# Finding the biaxial strain in the (001) plane that sets the density of Fe3Ni5 (Pmm2)

Question: at which biaxial strain in the (001) plane does the density of Fe3Ni5 (Pmm2) reach 8.458 g/cm³, within 0.009 g/cm³? We answer this with MEAM calculations in LAMMPS 22 Jul 2025. Only the settings -1, -0.5, 0, +0.5 and +1 % are available for runs.

The first run, at 0 %, gives 8.416 g/cm³. The last result is too low. The relevant physics is that stretching a crystal usually lowers its density. −0.5 % lies on the side this suggests. Its result is 8.459 g/cm³.

The result falls within the tolerance. The search is done, with two runs in total. If exactly 8.458 g/cm³ is needed, interpolation points to about −0.488 %.